This entry determines, by PBE calculations in VASP, the pressure at which Hf2Ti3Mo3N8 (Pm) attains a lattice parameter a of 6.0568 Å within 0.0040 Å. For this question I am restricted to runs at 0, 5, 10 and 15 GPa.

I start at 0 GPa and obtain 6.0876 Å. With the value too high at this point, I use the fact that pressure usually shortens the lattice parameters. Accordingly I run 5 GPa next, which gives 6.0560 Å. This result lies close enough to 6.0568 Å, and the search ends after two runs.